The task is to find the biaxial strain in the (0001) plane at which CdCN2 (R-3m) has a minimum direct gap of 4.087 eV, to within 0.004 eV. I use TASK in VASP for the runs. The geometries come from a prior relaxation carried out with r2SCAN. Calculations can be run at -1, -0.5, 0, +0.5 and +1 %, but not at values in between or beyond these.

The run at -1 % comes first and gives 4.150 eV. Because the first run, at the end of the range, gave a value that was too high, I could only move in one direction. I chose -0.5 % and obtained 4.130 eV. Drawing a straight line through the last two points, I expect the target at about +0.57 %. The run at +0.5 %, the nearest setting, gives 4.086 eV. The search is complete after three runs, as the result falls within the tolerance.